**Search over biaxial strain in the (0001) plane for a chosen density of states near the Fermi level of HfNb4C3 (P6_3/mmc)**

Goal: a density of states near the Fermi level of 0.540 states/eV per atom for HfNb4C3 (P6_3/mmc), within 0.006 states/eV per atom, by adjusting the biaxial strain in the (0001) plane. All runs use PBEsol in VASP. Runs are possible at -3, -1.5, 0, +1.5 and +3 %, and at no settings outside this list.

The first run, at 0 %, gives 0.567 states/eV per atom. Since the result is too high and one point does not show the direction, I add a run at +1.5 %. It yields 0.598 states/eV per atom. A linear estimate from the last two runs puts the target near -1.3 %, so I run at -1.5 %, the closest setting available. It gives 0.540 states/eV per atom. That is within the tolerance, so the search stops here.

The table below lists every run described above, in the order I made them.

| strain (%) | DOS within 0.4 eV of the Fermi level (states/eV per atom) |
|---|---|
| 0 | 0.567 |
| 1.5 | 0.598 |
| -1.5 | 0.540 |